Tuning the volume per atom of CdSiN2 (R3m) by biaxial strain in the (0001) plane

For CdSiN2 (R3m), the aim is a volume per atom of 12.294 Å³ within 0.020 Å³, reached by varying the biaxial strain in the (0001) plane. The runs use r2SCAN in VASP. Calculations are available only at the settings -1, -0.5, 0, +0.5 and +1 %.

At 0 %, the initial run gives 12.211 Å³. It is known that stretching a crystal usually gives it more volume. As the result so far is too low, the search moves to +1 %, where the value is 12.398 Å³. A linear estimate from the last two results places the target near +0.44 %. The closest setting available, +0.5 %, yields 12.305 Å³. The result therefore matches the target of 12.294 Å³ within the tolerance, and no further runs are needed.